We search 14 crystals of space group Imm2 for a density of 3.2 g/cm³, within 0.1 g/cm³, calculating one candidate at a time with GFN1-xTB in tblite 0.8.0. We already know the mean atomic mass of every candidate, as the table shows.

<table>
<tr><th>candidate</th><th>mean atomic mass (u)</th></tr>
<tr><td>Al4GaIn2P7</td><td>44.6</td></tr>
<tr><td>Al5SbP4</td><td>38.1</td></tr>
<tr><td>B5SbP4</td><td>30.0</td></tr>
<tr><td>SiC3</td><td>16.0</td></tr>
<tr><td>NbMo3Se8</td><td>84.4</td></tr>
<tr><td>AlGa3InAs5</td><td>72.6</td></tr>
<tr><td>Si5Ge3Sn2</td><td>59.6</td></tr>
<tr><td>Al2GaAs2P</td><td>50.8</td></tr>
<tr><td>GeC3</td><td>27.2</td></tr>
<tr><td>Al2GaP3</td><td>36.1</td></tr>
<tr><td>Ga5SbP4</td><td>59.4</td></tr>
<tr><td>Al3In2As4P</td><td>64.1</td></tr>
<tr><td>ZrSi4C5</td><td>26.4</td></tr>
<tr><td>In3As2P</td><td>87.5</td></tr>
</table>

Among crystals of space group Imm2, a higher mean atomic mass mostly goes with a higher density, according to earlier results. This guides our next pick.

First we calculate In3As2P, which gives a density of 5.3 g/cm³. Since the value lies above the target, we move to a lower mean atomic mass and take Al2GaAs2P, at 50.8 u. It yields 3.8 g/cm³. We fit a straight line to the last two results and read off a mean atomic mass of about 36.1 u. Next is Al2GaP3, whose mean atomic mass of 36.1 u is closest. It gives 2.8 g/cm³. Joining the last two results with a straight line, we expect the target near a mean atomic mass of 42.0 u. The nearest candidate left is Al4GaIn2P7, with 44.6 u. It yields 3.2 g/cm³. With this crystal the search is complete after four runs, since it is the one we are looking for.